Crystal selection by minimum direct gap among crystals of space group C2

The question is which of 12 crystals of space group C2 has a minimum direct gap equal to 5.7 eV to within 0.2 eV. Candidates are calculated one after another with LDA, using ABINIT 10.8.3. Structural relaxation was performed separately, with PBEsol. Candidates and their known mean atomic mass:

| candidate | mean atomic mass (u) |
|---|---|
| Li2TaNbO6 | 38.37 |
| Si3CO8 | 18.69 |
| Li6HS2I | 23.37 |
| Li6HS2Br | 18.67 |
| WSi3O8 | 33.01 |
| Si2SnO6 | 30.10 |
| Si3Ge2SnN8 | 32.88 |
| Si2CO6 | 18.24 |
| TiSi2O6 | 22.23 |
| HfSi3Ge2N8 | 37.15 |
| ZrSi3Ge2N8 | 30.91 |
| Si2GeO6 | 24.98 |

Earlier results for crystals of space group C2 show that those with a higher mean atomic mass mostly have a smaller minimum direct gap. This guides the choice of candidates.

Starting with Li6HS2I, the calculation yields a minimum direct gap of 3.6 eV.

Below target. Selecting a lower mean atomic mass: Si2CO6, mean atomic mass 18.24 u, result 6.3 eV.

The two most recent results, on a straight line, reach the target at a mean atomic mass of approximately 19.38 u. Calculated next: Si3CO8 (18.69 u), with 5.8 eV.

The value lies within the tolerance around the target of 5.7 eV, so this crystal is the one sought.